# Searching crystals of space group C2/m for a chosen density

The task is to find, among 11 crystals of space group C2/m, a crystal whose density is 7.493 g/cm³, to within 0.100 g/cm³. Each candidate is calculated in turn with PBEsol in GPAW.

The table below gives the known mean atomic mass of each candidate.

| candidate | mean atomic mass (u) |
|---|---|
| Pb4Te3Se | 161.3 |
| SiSn3O8 | 42.7 |
| Nb2W5 | 157.9 |
| NbAsP | 66.3 |
| Al2GaTe3 | 84.4 |
| Li2TaVGa2S8 | 45.8 |
| In2Sn | 116.1 |
| Ti4Pb2Cl2O9 | 48.3 |
| HfSiGe2O8 | 40.0 |
| CaScGa8 | 64.3 |
| HfTaSi4 | 78.6 |

For crystals of space group C2/m, a higher mean atomic mass has mostly gone together with a higher density in earlier results. We use this to decide which candidate to try.

First we calculate Al2GaTe3 and obtain 5.729 g/cm³. Below the target: a higher mean atomic mass is needed, and In2Sn, at 116.1 u, gives 7.516 g/cm³. Since the result lies within the tolerance of the target, this is the crystal we were searching for.